Among 14 crystals of two elements, we seek one whose minimum direct gap is 8.512 eV, to within 0.200 eV. Each candidate is calculated in turn with WC, using SIESTA 5.4.2. Before these calculations, the structures were relaxed with a different method, PBEsol.

The known values of the mean atomic mass for the candidates are given in the following table.

```
candidate,structure,mean atomic mass (u)
BN,wurtzite,12.41
GaP,wurtzite,50.35
TiO2,I4_1/amd,26.62
GaN,zinc blende,41.87
Al4C3,R-3m,20.57
SiC,zinc blende,20.05
In2O3,R-3c,55.53
RuSe2,Pa-3,86.34
PbS,rock salt,119.63
Lu2O3,P-3m1,79.59
CaTe,rock salt,83.84
RuS2,Pa-3,55.06
Sc2O3,R3m,27.58
Y2O3,R-3c,45.16
```

The choice is guided by a tendency seen in earlier results for crystals of two elements: a higher mean atomic mass mostly goes with a smaller minimum direct gap.

We begin with Sc2O3, for which the calculation gives 3.549 eV. As the result is too low, we proceed to BN, whose mean atomic mass of 12.41 u is lower. The calculation gives 8.407 eV. This meets the requirement, and the search is complete after two runs.